Our goal was a lattice parameter c of 17.276 Å, within 0.030 Å, for B2SbAs (R3m). The question was which pressure gave this, and we found out by calculation with PET-OMat-S in UPET. We could only run calculations at 0, 2, 4 and 8 GPa, so we limited the search to these settings.

Our first run was at 0 GPa. It gave 17.551 Å.

We were too high at this stage. Since pressure usually shortens the lattice parameters, we moved to 4 GPa, on the side that should correct this. That run gave 17.361 Å.

The direction was right and the step too small. A run further on, at 8 GPa, gave 17.194 Å.

We had run out of settings to try. The two neighbouring settings 4 GPa and 8 GPa bracketed the target of 17.276 Å, yet both missed the tolerance. Of the two, 8 GPa came closer, giving 17.194 Å. A linear estimate between them put the target at roughly 6.0 GPa.